Target: a maximum zone-centre phonon frequency without LO shift of 226.5 cm⁻¹, within 20.0 cm⁻¹, among 9 crystals of space group P-3m1. Each candidate is calculated separately with vdW-DF-cx in SIESTA.

The volume per atom of each candidate, known from earlier calculations, is listed below.

| candidate | volume per atom (Å³) |
|---|---|
| YI | 34.18 |
| AlIn2N3 | 11.44 |
| GaInCu2O4 | 12.57 |
| ScGaCu2O4 | 11.93 |
| K2PdC2 | 23.88 |
| AlIn2As3 | 22.01 |
| AlIn2P3 | 19.55 |
| YBr | 29.54 |
| LiSbTe2 | 28.14 |

Among crystals of space group P-3m1, a larger volume per atom mostly goes with a lower maximum zone-centre phonon frequency without LO shift, according to earlier results. The choice of the next candidate follows this trend.

1. Run 1: K2PdC2, maximum zone-centre phonon frequency without LO shift 1813.2 cm⁻¹.
2. Since the result exceeds the target, the search turns to YI, whose volume per atom is larger, at 34.18 Å³. Its result is 205.2 cm⁻¹.
3. The value is below the target. The next candidate, YBr, has a smaller volume per atom (29.54 Å³) and gives 229.3 cm⁻¹.

With a deviation from 226.5 cm⁻¹ inside the tolerance, this crystal is the one sought.